Goal: find the biaxial strain in the (10-10) plane that gives SiGe (P-6m2) a minimum direct gap of 0.916 eV, to within 0.009 eV. Method: MS2 in GPAW. The available settings are -1.5, -1, -0.5 and 0 %. No other values can be run.

The search begins at 0 %, where the value is 1.029 eV. The first run used the setting at one end of the range, and its value came out too high. Only settings on one side remain, so −0.5 % is next. It gives 0.980 eV. The last two runs define a straight line. It meets the target at roughly −1.15 %. At −1 %, the nearest setting, we get 0.922 eV. The tolerance is met, and no further run is needed.